Screening crystals that contain indium by band gap

Which of 13 crystals that contain indium has a band gap of 0.83 eV, within 0.08 eV? We calculate the band gap one candidate at a time with PBE in Quantum ESPRESSO 7.5. These calculations start from structures that we relax beforehand with PBEsol. Each candidate comes with a known mean atomic mass, listed below.

| candidate | structure | mean atomic mass (u) |
|---|---|---|
| ZnAl3In | P-1 | 52 |
| VInC2 | P6_3mc | 47 |
| Al2GaInSe6 | R3 | 71 |
| YSc2In3N6 | C2 | 51 |
| Ga4In3P7 | R3m | 60 |
| In2CuCl3 | P-3m1 | 67 |
| Ga3InB2Sb6 | P3m1 | 90 |
| ScAlInN3 | C2/m | 38 |
| Ga2InN3 | Cm | 49 |
| YScIn2O6 | R3 | 46 |
| AlIn3N4 | P3m1 | 53 |
| Ti6GaIn | P-6m2 | 59 |
| In3SbAs2 | Imm2 | 103 |

The search relies on earlier results for crystals that contain indium, in which a higher mean atomic mass mostly comes with a smaller band gap.

The first candidate is ScAlInN3, and its band gap comes out at 1.95 eV. Too high. We therefore turn to Ga4In3P7, whose mean atomic mass is higher at 60 u, and obtain 0.80 eV. This crystal is the one the search looks for, so it ends here.